To identify, among 12 crystals that contain germanium, a crystal with a maximum zone-centre phonon frequency without LO shift of 469 cm⁻¹ to within 20 cm⁻¹, r2SCAN+D3(BJ) calculations in the unnamed plane-wave code are carried out for one candidate after another.

Earlier calculations give the mean nearest-neighbour distance of each candidate, as listed in the table below.

```
candidate         mean nearest-neighbour distance (Å)
GeS2 (Ibam)                                    2.2268
Ba2GeO4 (I4/mmm)                               2.1489
ThGeO4 (I4_1/a)                                1.8697
Zn2GeSnN4 (Pc)                                 1.9234
Si3GeO8 (C2/m)                                 1.7696
Ba2SiGeN4 (I-4)                                2.0236
MgGeN2 (P3m1)                                  1.8664
SiGeO4 (I4_1/a)                                1.6607
GeSeS (P2/m)                                   2.4580
GeSnSe2S2 (Pm)                                 2.5132
GeO2 (rutile)                                  1.8746
Cu2GeCl6 (R-3)                                 2.2327
```

Which candidate to try is decided with reference to crystals that contain germanium, for which earlier work shows that a larger mean nearest-neighbour distance is mostly accompanied by a lower maximum zone-centre phonon frequency without LO shift.

For GeSeS, the first crystal calculated, the maximum zone-centre phonon frequency without LO shift is 360 cm⁻¹. The value lies below the target, and Cu2GeCl6, whose mean nearest-neighbour distance of 2.2327 Å is smaller, is tried next. The result is 294 cm⁻¹. With Cu2GeCl6, the value has moved in the wrong direction, so factors other than the mean nearest-neighbour distance must play a part. The search goes on. To raise the result, a candidate with a smaller mean nearest-neighbour distance is needed, and Ba2SiGeN4 (2.0236 Å) is calculated next, giving 895 cm⁻¹. On a linear estimate from the last two results, the target corresponds to a mean nearest-neighbour distance of roughly 2.1718 Å. The closest remaining candidate is Ba2GeO4, at 2.1489 Å, which yields 540 cm⁻¹. The two most recent results, taken as lying on a straight line, indicate a mean nearest-neighbour distance of approximately 2.1740 Å. GeS2, with 2.2268 Å, is closest to this and yields 457 cm⁻¹. This is the crystal that was sought, and the search ends after five runs.